For WMo3TeS7 (P3m1), the biaxial strain in the (0001) plane is to be found at which the band gap comes to 0.37 eV, with a tolerance of 0.01 eV. The runs are done with LDA in PySCF. The calculations were done on structures that had previously been relaxed with PBE+D3(BJ). Runs may be carried out at -2, -1, 0 and +1 %, and at no other settings.

First, +1 % is tried. This gives 0.20 eV. Too low a value was returned by the first run, made at an extreme setting. This left settings on a single side, of which 0 % was taken next. It gave 0.35 eV.

The direction was right, but the step was too short. A run further on, at -2 %, gives 0.40 eV. From a straight line through the last two results, the target is expected near -0.8 %. The run is made at -1 % and gives 0.37 eV. This result is accepted, as it falls within the tolerance of the target. The search required four runs.